## Exercise: adjusting the thickness of a film with (11-20) faces to set the band gap of CdS (wurtzite)

At what thickness of a film with (11-20) faces does the band gap of CdS (wurtzite) reach 1.711 eV, to within 0.020 eV? We answer this with calculations using PBEsol in GPAW. Calculations can only be run at the following settings: 6.2, 8.3, 10.3 and 12.4 Å.

At 12.4 Å, the first calculation gives 1.611 eV. At the extreme setting the value is too low. With no setting further out to try, the search has to continue on the opposite side, and 8.3 Å is the next candidate. Its result is 1.842 eV. The target lies between the results at 8.3 Å and 12.4 Å, so the next run is at 10.3 Å, between the two. It gives 1.704 eV. This is within the tolerance, so the search stops here.